## Looking through crystals of space group Pm-3m for the right refractive index

Here is the search for a refractive index of 1.85, within 0.03, among 12 crystals of space group Pm-3m. Each candidate was calculated in turn with PBEsol in Quantum ESPRESSO 7.5. For each candidate, the band gap is known from previous calculations:

```
candidate  band gap (eV)
Li4IBr3            4.703
Sr3PbTe4           1.287
Ca3PbF8            4.946
Sr3AsBr3           1.376
K4H3Cl             3.220
Ca3AsCl3           1.661
Na4H3F             3.652
LiAg3Br4           0.610
BaPb3F8            4.448
Na4H3I             2.849
Rb4IBr3            4.034
Na4BrCl3           4.705
```

For crystals of space group Pm-3m, previous results suggest that the band gap and the refractive index mostly move in opposite directions. Candidates with a larger band gap should therefore have a lower refractive index, and I chose on that basis.

I started with BaPb3F8, which gave 1.77. The value was below the target. Going to a smaller band gap meant Rb4IBr3, at 4.034 eV, which gave 1.63. Against the rule of thumb, Rb4IBr3 took the result further from the target, which shows that the band gap isn't all that matters. With the result too low, K4H3Cl came next because of its smaller band gap (3.220 eV). It gave 1.64. To bring the value up, I chose Na4H3I, with a smaller band gap of 2.849 eV, and it gave 1.83. That matches the target of 1.85, so the search among the crystals ended here after four runs.